**Tuning the volume per atom of MnCoNi3Pd3 (P4mm) by strain along [001] under uniaxial stress**

This search looks for the strain along [001] under uniaxial stress that gives MnCoNi3Pd3 (P4mm) a volume per atom of 12.912 Å³, with a tolerance of 0.007 Å³. All runs use PET-OMat-S in UPET. Runs are available only at -2, -1, 0, +1 and +2 %.

At 0 %, the first result is 12.941 Å³. So far the value was too high. The next setting, −1 %, lies on the side indicated by the fact that stretching a crystal usually gives it more volume. Its result was 12.908 Å³. The target of 12.912 Å³ is met within the tolerance, and the search is complete. Exactly 12.912 Å³ would follow at about −0.88 %, by interpolation between the runs.